## Finding the biaxial strain in the (0001) plane for a target density in TaNb3Co8 (R3m)

The question is at which biaxial strain in the (0001) plane the density of TaNb3Co8 (R3m) reaches 9.93 g/cm³, within 0.03 g/cm³. Calculations with PBE in VASP answer it. The only settings that can be computed are -2, -1, 0, +1 and +2 %.

We begin with a run at 0 %. This gives 10.19 g/cm³. The current value is too high. From physics, stretching a crystal usually lowers its density. The search therefore moves to +1 %. This run gives 10.06 g/cm³. The last two runs define a straight line. That line meets the target at about +2.0 %. The next run is at the nearest available setting, +2 %, and gives 9.93 g/cm³. That meets the target of 9.93 g/cm³. No further runs are needed.